The aim here is to find the biaxial strain in the (001) plane at which the volume per atom of In2Au (antifluorite) reaches 24.217 Å³, within 0.020 Å³. Calculations with PBE+D3 in VASP 6.6.1 provide the answer. Because runs can only be performed at -0.8, 0, +0.8 and +1.6 %, the question comes down to choosing among these settings.

To begin with, a run at -0.8 % gives 23.801 Å³. So far the result is too low. Physics offers a guide here: stretching a crystal usually gives it more volume. Following that hint, the next run uses +0.8 % and yields 24.032 Å³. On a linear estimate, the target lies at about +2.08 %. The nearest setting that can be used is +1.6 %, and it gives 24.222 Å³. The result sits close enough to the target to count as a hit, and the search finishes after three runs.